Our task is to find the biaxial strain in the (100) plane at which Co2NiPt (Amm2) has a mean nearest-neighbour distance of 2.482 Å, within 0.004 Å. We shall do this by running SevenNet-l3i5 calculations in SevenNet. Only the following settings are available for the runs: -4.5, -3, -1.5 and 0 %.

At 0 %, the first run comes out at 2.507 Å.

With the value currently too high, we can use the fact that stretching a crystal usually moves its atoms apart. This points us to -1.5 %, which gives 2.482 Å.

The result is close enough to the target value of 2.482 Å, so no further runs are needed.